Biaxial strain in the (10-10) plane needed for a chosen volume per atom in Si4SnC5 (R3m)

Which biaxial strain in the (10-10) plane brings the volume per atom of Si4SnC5 (R3m) to 11.669 Å³ within 0.030 Å³? Runs with LDA in VASP answer this. The search is limited to -1.2, 0, +1.2 and +2.4 %. Runs at other settings are not possible.

Starting at 0 % yields 11.241 Å³.

So far the result is too low. We know that stretching a crystal usually gives it more volume. This points to +1.2 %, which gives 11.460 Å³.

The linear estimate is about +2.3 %. We use +2.4 %, the nearest setting, and obtain 11.683 Å³.

The value is close enough. The search ends after three runs.